Control of volume per atom in SiGe3 (P-4m2) by biaxial strain in the (001) plane

This section searches for the biaxial strain in the (001) plane that gives SiGe3 (P-4m2) a volume per atom of 23.7 Å³, with a tolerance of 0.1 Å³. All runs use PBE, as implemented in VASP. Calculations are available only at 0, +1.2, +2.4 and +3.6 %.

We start at 0 %, which gives 23.1 Å³. The value so far is too low. Since stretching a crystal usually gives it more volume, the next setting is +1.2 %, which gives 23.4 Å³. The last two runs, joined by a straight line, point to about +2.4 %. At +2.4 %, the nearest available setting, the result is 23.8 Å³. This meets the target of 23.7 Å³ within the tolerance, and no further runs are needed.